**Screening crystals that contain scandium by formation energy**

Which of 9 crystals that contain scandium has a formation energy of -1.787 eV/atom, within 0.060 eV/atom? We calculate the formation energy for one candidate at a time with r2SCAN+rVV10 in VASP. The table below lists the known mean atomic mass of each candidate.

\begin{tabular}{lrr}
\hline
candidate & structure & mean atomic mass (u) \\
\hline
ScGe3BiTe6 & R3m & 112 \\
ScInN2 & R3m & 47 \\
ScCu2 & I4/mmm & 57 \\
Sc6Sn3Te11Se & Cm & 100 \\
Sc4Te2Se3S & Cm & 70 \\
Sc2Ge2O5 & P-3m1 & 35 \\
Sc2GeTe4 & I-4m2 & 96 \\
ScGeSbS4 & R3m & 53 \\
ScGa3GeTe7 & P3m1 & 102 \\
\hline
\end{tabular}

Previous results for crystals that contain scandium point to a simple trend, in which those with a higher mean atomic mass mostly also have a higher formation energy. The choice of candidates follows this trend.

The first candidate is Sc6Sn3Te11Se, and its formation energy comes out as -1.080 eV/atom.

The value is too high. Sc4Te2Se3S has a lower mean atomic mass, namely 70 u, so it comes next, giving -1.765 eV/atom.

This crystal meets the target of -1.787 eV/atom within the tolerance, which ends the search after two runs.